### Search over thickness of a film with (100) faces for a target surface energy in Al2NiPt (I4/mmm)

This section describes a search for the thickness of a film with (100) faces that brings the surface energy of Al2NiPt (I4/mmm) to 1.364 J/m², within a tolerance of 0.020 J/m². All runs used SevenNet-0 in SevenNet. The setting can take only the values 4.1, 6.2, 8.3 and 10.4 Å, and no other values were available for the calculations.

We started at 6.2 Å, which gives 1.129 J/m². This is too low, and a single run does not show in which direction to move, so a second run was made at 10.4 Å. It gives 1.008 J/m². Since the last step went the wrong way, the next setting is 4.1 Å, on the opposite side, giving 1.369 J/m². That result lies within the tolerance, so the search stops after three runs.